This work finds, by PET-OMAD-S calculations with UPET 0.3.1, the pressure for which the lattice parameter c of NaYAsBr (R3m) equals 19.7578 Å to within 0.0700 Å. Runs are available at 0, 2, 4, 6 and 8 GPa and at no intermediate values.

We start at 6 GPa and obtain 19.5518 Å. Because pressure usually shortens the lattice parameters, a result that is too low points to 2 GPa as the next setting. This run gives 20.5193 Å. The results at 2 GPa and 6 GPa bracket the target. At 4 GPa, between them, the value is 19.9109 Å. Although the target of 19.7578 Å falls between the results for 4 GPa and 6 GPa, neither neighbouring setting is within the tolerance. The nearest result, 19.9109 Å, comes from 4 GPa. Interpolating linearly gives an estimate of about 4.9 GPa.